Among 11 crystals that contain oxygen, we look for one with a minimum direct gap of 4.1 eV, to within 0.2 eV. Candidates are calculated one after another with WC in GPAW. The structures used here come from an earlier relaxation with HSE06.

The table below lists the mean atomic mass of every candidate, known beforehand.

| candidate | mean atomic mass (u) |
|---|---|
| CdTiO3 (I4/mcm) | 41.65 |
| ZrSiO4 (I4_1/amd) | 30.55 |
| CaPb2O5 (C2/c) | 66.81 |
| SrCu2O2 (I4_1/amd) | 49.34 |
| Cs2Rb2Br2O (I4/mmm) | 87.51 |
| CaTiO3 (I4/mcm) | 27.19 |
| KNbO3 (P4mm) | 36.00 |
| BiFeO3 (R3c) | 62.56 |
| BeO (P4_2/mnm) | 12.51 |
| In2O3 (R-3c) | 55.53 |
| SiGeO4 (I-4) | 27.45 |

Among crystals that contain oxygen, a higher mean atomic mass mostly goes with a smaller minimum direct gap, as earlier results show. The search uses this to pick candidates.

The calculation for Cs2Rb2Br2O, the first candidate, gives 0.6 eV.

The result is too low. With a lower mean atomic mass of 49.34 u, SrCu2O2 is next and gives 1.8 eV.

Below the target: the next choice is CaTiO3, with a lower mean atomic mass of 27.19 u, giving 2.3 eV.

This is too low, so the next candidate has a lower mean atomic mass: BeO, at 12.51 u. It gives 7.3 eV.

The search ends without a match. From the results so far and the rule that guided the search, the wanted crystal should have a mean atomic mass between 12.51 u and 27.19 u. None of the untried candidates falls in that range. The closest result is that of CaTiO3, with 2.3 eV.